Calculations with r2SCAN in VASP are used to identify the share of Se replaced by S that brings the lattice parameter b of NbMoSe4 (single layer) to 5.687 Å, within 0.010 Å. Results can be obtained at 0, 25, 50, 75 and 100 %, and at no other settings.

The search begins at 0 %, where the result is 5.906 Å.

A result above the target at the outermost setting leaves only one direction open for the search. The calculation proceeds to 50 %, which gives 5.786 Å.

Drawing a straight line through the two most recent runs gives an estimate of about 91 %. Of the available settings, 100 % lies nearest, and the run there gives 5.688 Å.

The result is therefore close enough to the target of 5.687 Å, and the search ends after three runs.